The question is at which pressure the lattice parameter a of BaNa4N2 (I4_1/amd) reaches 4.50 Å, within 0.01 Å. I answered it with PBE calculations in VASP. You can't pick an arbitrary value here. Runs are possible only at 0, 2, 4 and 6 GPa.

A first calculation at 0 GPa comes out at 4.57 Å.

The value so far is too high. Since pressure usually shortens the lattice parameters, the next setting to try is 2 GPa, and that gives 4.50 Å.

That is within the tolerance, so the search stops here.